# Among crystals that contain tin: a crystal with a target effective electron mass

The search is among 8 crystals that contain tin. The target is an effective electron mass of 0.314 mₑ, within 0.006 mₑ. Calculations are made singly, with optB88-vdW in SIESTA. Before these calculations, the structures had been relaxed with PBE. The minimum direct gap of each candidate is known from earlier calculations. The values are listed below.

<table>
<tr><th>candidate</th><th>structure</th><th>minimum direct gap (eV)</th></tr>
<tr><td>Ba3Ti2SnO9</td><td>P4/mmm</td><td>1.97</td></tr>
<tr><td>Si2SnC3</td><td>P3m1</td><td>2.60</td></tr>
<tr><td>SrSn2PbO6</td><td>I4mm</td><td>0.60</td></tr>
<tr><td>Zn2SiSnO6</td><td>R3</td><td>2.31</td></tr>
<tr><td>Si2GeSnO8</td><td>Cmmm</td><td>2.02</td></tr>
<tr><td>Si3Ge2SnN8</td><td>Pm</td><td>2.41</td></tr>
<tr><td>SnPbO3</td><td>cubic perovskite</td><td>1.58</td></tr>
<tr><td>Si2GeSn3N8</td><td>Pm</td><td>1.12</td></tr>
</table>

Among crystals that contain tin, a larger minimum direct gap has mostly been found together with a larger effective electron mass. The choice of candidates is guided by this.

The search begins with SnPbO3. It gives 0.201 mₑ.

This is too low. So a crystal with a larger minimum direct gap is taken next: Si2GeSnO8, with 2.02 eV. It gives 0.284 mₑ.

The target is placed at a minimum direct gap of about 2.18 eV by a straight line. The nearest candidate left is Zn2SiSnO6, with 2.31 eV. It gives 0.243 mₑ.

For Zn2SiSnO6, the value moved the wrong way. The minimum direct gap is therefore not the only factor. The search goes on. With the result too low, the search moves to Si2SnC3, whose minimum direct gap of 2.60 eV is larger, and obtains 0.318 mₑ.

With this crystal, the search is complete after four runs.